The task is to find, among 10 cadmium-doped crystals, a crystal with a change in volume per atom of 2.123 %, within 0.090 %. The change in volume per atom is computed for one candidate after another, using MACE-MPA-0+D3(BJ) in MACE. Earlier calculations give the distance to the site's neighbours of each candidate. The table below lists these values.

| candidate | crystal structure | defect | mean distance to neighbours (Å) |
|---|---|---|---|
| Ga2SeS | P-6m2 | Cd-doped, cell of 32 atoms | 2.54 |
| KNa4Cl5 | R-3m | Cd-doped, cell of 30 atoms | 2.77 |
| GaS | P6_3/mmc | Cd-doped, cell of 32 atoms | 2.52 |
| GaIn3Se3S | P3m1 | Cd-doped, +3% biaxial strain in the (0001) plane, cell of 32 atoms | 2.70 |
| PbBi2Sb2Te7 | P3m1 | Cd-doped, cell of 36 atoms | 3.07 |
| ZnIn2SnAs4 | I-42m | Cd-doped, cell of 32 atoms | 2.64 |
| Cs2AgBiBr6 | Fm-3m | Cd-doped, cell of 40 atoms | 2.80 |
| GaIn3O6 | R3 | Cd-doped, cell of 40 atoms | 2.28 |
| ScGaO3 | Cm | Cd-doped, cell of 30 atoms | 2.32 |
| AlGa3As2P2 | Cm | Cd-doped, cell of 32 atoms | 2.55 |

Earlier results give us a guide for cadmium-doped crystals. In them, the distance to the site's neighbours and the change in volume per atom mostly move in opposite directions. So a larger distance to the site's neighbours points to a smaller change in volume per atom.

The first candidate is Cd-doped Cs2AgBiBr6. Its change in volume per atom comes out as 0.974 %. This is too low. So we choose a crystal with a smaller distance to the site's neighbours: Cd-doped Ga2SeS, with 2.54 Å. It gives 1.208 %. Too low. Next comes Cd-doped GaIn3O6, with a smaller distance to the site's neighbours of 2.28 Å. It yields 2.624 %. A linear estimate from the last two results suggests a distance to the site's neighbours of about 2.37 Å. Among those left, Cd-doped ScGaO3 is nearest, at 2.32 Å. Its result is 2.114 %. This lies within the tolerance. The search therefore stops at this crystal.